Matching a wanted elastic constant C33 among crystals that contain bismuth

Which of 8 crystals that contain bismuth has an elastic constant C33 of 243.88 GPa, within 7.00 GPa? We calculate the elastic constant C33 of one candidate at a time with PET-OMat-S in UPET.

Earlier work has calculated the mean nearest-neighbour distance for all candidates. The table lists them.

```
candidate    structure  mean nearest-neighbour distance (Å)
Th2BiN2         I4/mmm                                2.624
Cs4NbBiCl12       R-3m                                2.775
SmInRh2Bi         I4mm                                2.771
TiNiBi2S6           R3                                2.458
LiCo4Bi2P       P4/mmm                                2.391
InCo6BiN2       P4/mmm                                2.107
K3TaBi2O9       P4/mmm                                2.239
Mg2CdBi2         P-3m1                                3.054
```

The search draws on a trend in earlier results for crystals that contain bismuth. Those with a larger mean nearest-neighbour distance mostly show a lower elastic constant C33. First up is Cs4NbBiCl12, yielding 7.26 GPa. That is too low, so we pick a crystal with a smaller mean nearest-neighbour distance: InCo6BiN2, with 2.107 Å. It gives 252.19 GPa. The last two results, joined by a straight line, suggest a mean nearest-neighbour distance of about 2.130 Å. Among those left, K3TaBi2O9 (2.239 Å) fits best. Its result is 240.52 GPa. This is the crystal the search is after, found after three runs.